Finding the share of In replaced by Ga that gives ScInN2 (P3m1) a target mean nearest-neighbour distance

To find the share of In replaced by Ga at which ScInN2 (P3m1) has a mean nearest-neighbour distance of 2.131 Å (within 0.006 Å), I ran a series of PBE calculations in the unnamed plane-wave code. Please keep in mind that only 0, 33.3, 66.7 and 100 % can be computed. Intermediate settings are not accessible.

At 100 %, the calculation gives 2.005 Å.

Since the starting point was an extreme setting and the result was too low, the search can only move in one direction. The next candidate is 66.7 %, and it yields 2.033 Å.

The last step went the right way but not far enough, so the next run was at 33.3 %, further on. It gave 2.064 Å.

That moved toward the target without reaching it. Continuing in the same direction to 0 % gave 2.129 Å.

The result is within the tolerance, which ends the search after four runs.

Below is a summary of every run mentioned above, listed in the order in which it was made.

| share replaced (%) | mean nearest-neighbour distance (Å) |
|---|---|
| 100 | 2.005 |
| 66.7 | 2.033 |
| 33.3 | 2.064 |
| 0 | 2.129 |